In this example we had 13 crystals of two elements and wanted to find one with a volume per atom of 18.8 Å³, within 0.7 Å³. We calculated the volume per atom with PBEsol+D4 in VASP 6.6.1, one candidate at a time. To guide the search, we used the mean atomic mass, which was already known for all candidates. The table below gives it.

| candidate | mean atomic mass (u) |
|---|---|
| PbS (rock salt) | 119.6 |
| BP (zinc blende) | 20.9 |
| CdSe (wurtzite) | 95.7 |
| LiH (rock salt) | 4.0 |
| ZnS (P6_3mc) | 48.7 |
| PdPt (R-3m) | 150.8 |
| WSi2 (P6_222) | 80.0 |
| SiC (P6_3mc) | 20.0 |
| Hf2Si (I4/mcm) | 128.4 |
| AlN (zinc blende) | 20.5 |
| HgTe (zinc blende) | 164.1 |
| BAs (zinc blende) | 42.9 |
| Al2O3 (P-3m1) | 20.4 |

Among crystals of two elements, a higher mean atomic mass had mostly gone together with a larger volume per atom in earlier results. This pattern helped us decide which candidate to try.

The search started with CdSe. The calculation gave 27.8 Å³. The last value was too high, so we looked for a lower mean atomic mass. With 42.9 u, BAs fit, and it gave 13.4 Å³. A straight line through the last two results gave about 62.7 u for the mean atomic mass we needed. The closest candidate still available was ZnS, at 48.7 u, and it gave 18.9 Å³. Since this matched the target of 18.8 Å³ closely enough, we had found the crystal we wanted.